Selection among crystals that contain iodine by minimum direct gap

Among 14 crystals that contain iodine, a crystal is sought whose minimum direct gap is 5.1 eV ± 0.1 eV. Candidates are calculated one by one with HSE06 in PySCF. Crystal structures were relaxed beforehand with PBE. The mean atomic mass of each candidate is already known and is listed below.

| candidate | mean atomic mass (u) |
|---|---|
| CsSnI2Cl (Pmmm) | 108.17 |
| Cs4I3Br (Im-3m) | 124.03 |
| LiI (rock salt) | 66.92 |
| RbI (rock salt) | 106.18 |
| LaI3 (P6_3/m) | 129.90 |
| Ag3I2Br (P-3m1) | 109.55 |
| BaPbAsI (Pmm2) | 136.59 |
| CsPbI2Cl (Pmmm) | 125.87 |
| Pb2SbI (P3m1) | 165.76 |
| Ag3I2Br (P-6m2) | 109.55 |
| BaPbPI (Pmm2) | 125.60 |
| CsTlIBr (P4/mmm) | 136.02 |
| TlI (rock salt) | 165.64 |
| K3I2Br (P-3m1) | 75.17 |

Rule from earlier results, limited to crystals that contain iodine: a higher mean atomic mass mostly goes with a smaller minimum direct gap. This rule guides the choice.

1. The first candidate is Cs4I3Br, with a minimum direct gap of 4.5 eV.
2. Too low. Next: Ag3I2Br (P-3m1), with a lower mean atomic mass (109.55 u). Result: 1.6 eV.
3. The result for Ag3I2Br (P-3m1) runs counter to the expected trend and moves away from the target, which shows that more than the mean atomic mass is involved. Further candidates are calculated. Since the value lies below the target, LiI is chosen for its lower mean atomic mass of 66.92 u. It yields 5.1 eV.

The target of 5.1 eV is met by LiI, at 5.1 eV, after three runs.